Exercise: which of 11 crystals of space group Pm has a bulk modulus of 158.96 GPa, within 4.00 GPa? The bulk modulus is calculated one candidate at a time with PET-OMAD-S in UPET 0.3.1.

From earlier calculations, the candidates have the following volume per atom:

```
candidate      volume per atom (Å³)
Zr3Si2GeN8                    13.50
ZrTiV2Si4                     14.40
Sc2Al3Ga3N8                   11.71
TaNb3Se6                      19.56
AlGa2InSb2As2                 26.97
AlGaIn2N4                     13.17
Al3In3Sb5P                    29.94
Hf2GeN4                       14.71
Zr4As5P3                      17.80
Si5Ge4SnC2                    17.50
Ti3WSi4                       14.24
```

For crystals of space group Pm, earlier results indicate that the bulk modulus is mostly lower where the volume per atom is larger. The choice of candidates follows this trend.

A first calculation, for Al3In3Sb5P, yields a bulk modulus of 48.64 GPa. The result is below target, so a smaller volume per atom is called for. Hf2GeN4 has 14.71 Å³ and comes out at 132.67 GPa. This is too low, so a crystal with a smaller volume per atom is tried next: Sc2Al3Ga3N8, whose volume per atom is 11.71 Å³. It gives 173.77 GPa. Linear estimate from the last two points: a volume per atom of about 12.79 Å³. The closest remaining candidate is AlGaIn2N4, at 13.17 Å³, which gives 157.92 GPa. The search therefore ends with this crystal.